## The density as a criterion for choosing among crystals of four elements

This section searches 11 crystals of four elements for a density of 4.73 g/cm³, with a tolerance of 0.20 g/cm³. The calculations use revPBE in SIESTA and proceed candidate by candidate. The mean atomic mass of every candidate is already known. The table lists it.

```
candidate,structure,mean atomic mass (u)
Mg2ZnCd3O6,C2/m,45.6
Zr3Ti4TaSi8,Pmm2,54.4
ZrTi2Pb3O9,Cmmm,63.5
GaCuAg5Sn,Pmm2,98.9
Lu2TaAsO8,Cm,61.2
Li2WGeO6,P4/m,36.6
CaTi2SnO6,P4/mmm,35.1
PdPt2RuSi4,Pm,88.7
Hg4TeSeS2,Cm,134.1
ScInCu2O4,P2/m,43.9
LaCuPCl,R3m,67.2
```

Earlier results for crystals of four elements show that those with a higher mean atomic mass mostly have a higher density. This trend guides the choice of the next candidate.

1. A first calculation for Zr3Ti4TaSi8 gives a density of 5.51 g/cm³.
2. This is too high, so a crystal with a lower mean atomic mass comes next. It is Mg2ZnCd3O6, with a mean atomic mass of 45.6 u, and it gives 6.31 g/cm³.
3. Contrary to the rule of thumb, Mg2ZnCd3O6 takes the result further from the target. Other factors besides the mean atomic mass must play a part. We go on. The next candidate, CaTi2SnO6, has a lower mean atomic mass of 35.1 u, since the last result was too high. It gives 4.76 g/cm³.

The tolerance is satisfied. The search ends with this crystal.